Out of 10 single layers, the goal is one with an ionisation energy of 5.06 eV, within 0.10 eV. Candidates are calculated one after another with vdW-DF-C09 in SIESTA 5.4.2.

From earlier calculations we already know the mean nearest-neighbour distance of each candidate:

<table>
<tr><th>candidate</th><th>mean nearest-neighbour distance (Å)</th></tr>
<tr><td>GeBi2Te4</td><td>3.0403</td></tr>
<tr><td>TiBrN</td><td>2.1963</td></tr>
<tr><td>ZnCl2</td><td>2.4721</td></tr>
<tr><td>MoSnO5</td><td>1.8841</td></tr>
<tr><td>PtSe2</td><td>2.5363</td></tr>
<tr><td>GeTe</td><td>2.7533</td></tr>
<tr><td>GeS</td><td>2.4209</td></tr>
<tr><td>MoSe2</td><td>2.5469</td></tr>
<tr><td>GeSe</td><td>2.5620</td></tr>
<tr><td>PbBi2Te4</td><td>3.1340</td></tr>
</table>

For single layers, previous results suggest that the mean nearest-neighbour distance and the ionisation energy tend to move in opposite directions. So a candidate with a larger mean nearest-neighbour distance is likely to have a lower ionisation energy. First up is MoSe2, with an ionisation energy of 5.48 eV. To bring the value down, the next candidate needs a larger mean nearest-neighbour distance. That is GeTe, with 2.7533 Å, which gives 4.25 eV. A straight line through the last two results puts the target at a mean nearest-neighbour distance of about 2.6174 Å. Of the remaining candidates, GeSe comes nearest (2.5620 Å), and it gives 4.63 eV. Here is where things stand after three runs: no match. The rule we searched by, together with what the runs gave, puts the mean nearest-neighbour distance of the wanted crystal somewhere from 2.5469 Å to 2.5620 Å. None of the remaining untried candidates sits in that range. Of everything computed, MoSe2 came nearest, with 5.48 eV.